### Tuning the minimum direct gap of WSe2 (P6_3/mmc) by biaxial strain in the (0001) plane

For WSe2 (P6_3/mmc), the biaxial strain in the (0001) plane that gives a minimum direct gap of 1.49 eV, within 0.02 eV, is sought with LDA calculations in SIESTA 5.4.2. Available settings for runs: 0, +1, +2 and +3 %, and none in between.

The search starts at +3 % and gets 1.26 eV.

The first run sat at the edge of the settings and fell short. Only one side is left to try. +1 % comes next and yields 1.48 eV.

This is within tolerance of the target, 1.49 eV, and the search ends after two runs.